The target is a strain normal to the plane of 1.40 % for Fe2Co4SiPb (R-3m), with a tolerance of 0.10 %. The setting varied is biaxial strain in the (0001) plane. Each run is a PBE calculation in VASP. Runs are available only at -1, -0.5, +0.5 and +1 %.

The search starts at -0.5 %. The result there is 0.68 %. The value so far is too low. It is known that a crystal that is stretched in a plane usually gets thinner across it. The next setting is therefore -1 %. It gives 1.39 %. The result meets the target within the tolerance. No further runs are needed.